Searching among crystals that contain silicon for a crystal with a chosen maximum instantaneous d-shell moment

The aim is to find which of 15 crystals that contain silicon has a maximum instantaneous d-shell moment of 1.004 μB, within 0.030 μB, calculating one candidate at a time with PBEsol+DMFT in w2dynamics. Relaxation of the structures had been done with r2SCAN before this step. DMFT describes the paramagnet at 600 K. Earlier calculations already provide maximum lasting d-shell moment for all candidates, summarised in this table.

| candidate | max. lasting moment of a d shell (μB) |
|---|---|
| NbW2Si6 (Fmmm) | 0.073 |
| NiSiGe (half-Heusler) | 0.026 |
| CoSi (CsCl type) | 0.263 |
| Nb4AlSiN2 (P-6m2) | 0.094 |
| NbSi3C4 (P3m1) | 0.136 |
| VSi2 (Fddd) | 0.186 |
| TiWSi4 (F222) | 0.080 |
| Ru2SiGe3 (P3m1) | 0.116 |
| NiPtSi2 (Pmn2_1) | 0.039 |
| Ni3IrSi8 (Pm-3m) | 0.024 |
| NiSi (rock salt) | 0.024 |
| HfTiSi (P-62m) | 0.083 |
| TiSi (NiAs type) | 0.125 |
| Ta2NbWSi4 (Pmm2) | 0.078 |
| PdSi (Pnma) | 0.018 |

Guiding the choice is a rule from earlier results for crystals that contain silicon: a larger maximum lasting d-shell moment mostly comes with a larger maximum instantaneous d-shell moment.

For the first candidate, PdSi, the maximum instantaneous d-shell moment comes out at 0.779 μB. Too low. Next is Ta2NbWSi4, whose maximum lasting d-shell moment of 0.078 μB is larger, with a result of 1.721 μB. Joining the last two results by a straight line gives a maximum lasting d-shell moment of about 0.032 μB. NiSiGe, with 0.026 μB, is nearest among those left and yields 0.985 μB. That matches 1.004 μB closely enough, so the search stops after three runs.